# Tuning the Fermi velocity of CoNi (P4/mmm) by pressure

At which pressure does the Fermi velocity of CoNi (P4/mmm) come to 3.62 ×10⁵ m/s, within 0.01 ×10⁵ m/s? Calculations with PBEsol in Quantum ESPRESSO 7.5 answer this. Runs are available only at the following settings: 0, 5, 10 and 15 GPa.

The search starts at 0 GPa, which gives 3.41 ×10⁵ m/s. Since the first value, taken at one end of the available settings, was too low, the remaining candidates all lie on a single side. Next comes 5 GPa, and it gives 3.49 ×10⁵ m/s.

A linear estimate based on the last two runs suggests 13.1 GPa. Since 15 GPa is the nearest setting available, that is where the next run goes. It gives 3.62 ×10⁵ m/s. The result lies within the tolerance, and the search is finished.